Using VASP 6.6.1 with PBEsol, the search determines the biaxial strain in the (0001) plane at which the volume per atom of VSi2 (P6_222) equals 13.072 Å³, within a tolerance of 0.030 Å³. Runs are possible only at the following settings: 0, +1, +2 and +3 %.

Starting at 0 %, the workflow obtains 12.455 Å³. The value obtained so far is too low. Because stretching a crystal usually gives it more volume, the search moves to +2 %, which gives 12.878 Å³. Drawing a straight line through the two most recent results puts the target near +2.9 %, so the next run uses the closest available setting, +3 %, and obtains 13.092 Å³. The result is within the tolerance, so the workflow accepts it and stops the search.